Among 15 antimony-doped crystals, one with a substitution energy of 3.4 eV, within 0.3 eV, is sought. Calculations use PBE in the unnamed code, one candidate per run. Earlier calculations provide the following changes in volume per atom for the candidates.

```
candidate      crystal structure                                                              defect  change in volume (%)
Mg3Zn2O5                    R-3m                                          Sb-doped, cell of 40 atoms                 5.361
SiGe                          P1                                          Sb-doped, cell of 48 atoms                 1.392
Li7Pb2                      Cmmm                                          Sb-doped, cell of 36 atoms                -0.730
Cd2TeSe                      R3m                                          Sb-doped, cell of 28 atoms                 1.427
Mg3TeS2                     P3m1                                          Sb-doped, cell of 24 atoms                 2.355
MgZnCd4Te6                    Cm                                          Sb-doped, cell of 36 atoms                 1.270
LaIrGe3                     I4mm                                          Sb-doped, cell of 25 atoms                 1.956
GaP                  zinc blende                                          Sb-doped, cell of 54 atoms                 1.415
HfSnO4                  I4_1/amd                                          Sb-doped, cell of 24 atoms                 1.409
HfTiPb2O6                   P4mm                                          Sb-doped, cell of 40 atoms                 0.290
ZrSi2Ge2SnN8                  Pm                                          Sb-doped, cell of 42 atoms                 1.783
Mg2Zn3SnSe3S3               P31m                                          Sb-doped, cell of 36 atoms                 0.219
SiC                       P6_3mc                                          Sb-doped, cell of 32 atoms                 3.013
AlAgSeS                      R3m  Sb-doped, +3% biaxial strain in the (0001) plane, cell of 28 atoms                 1.321
Si3Ge3N8                      Cc                                          Sb-doped, cell of 28 atoms                 3.498
```

Among antimony-doped crystals, a larger change in volume per atom has mostly gone with a higher substitution energy in earlier results. The search uses this to choose candidates.

First run: Sb-doped MgZnCd4Te6, giving 2.2 eV. To raise the value, Sb-doped LaIrGe3 (change in volume per atom 1.956 %, so larger) is tried: 0.5 eV. The result for Sb-doped LaIrGe3 moved away from the target, against the rule of thumb. Change in volume per atom is not the only factor. Sb-doped SiC follows, chosen for its larger change in volume per atom of 3.013 %. Result: 4.8 eV. From a straight line through the last two points, the target lies at a change in volume per atom of roughly 2.669 %. Sb-doped Mg3TeS2, with 2.355 %, comes closest and gives 3.3 eV. With this result inside the tolerance, this crystal is the answer. The search ends.